The aim is to find the biaxial strain in its plane at which the ionisation energy of GeSe (single layer) equals 4.142 eV to within 0.050 eV. Calculations were performed with PBEsol in Quantum ESPRESSO. Calculations are available only at -3, -1.5, 0, +1.5 and +3 %.

The first run, at 0 %, gives 4.313 eV. The value is too high. To determine the direction of change, a second run at -3 % was made, which gives 3.847 eV. A straight line through the last two runs reaches the target at about -1.1 %. The nearest available setting is -1.5 %, which gives 4.144 eV. This value lies within the tolerance of the target, and the search stops here.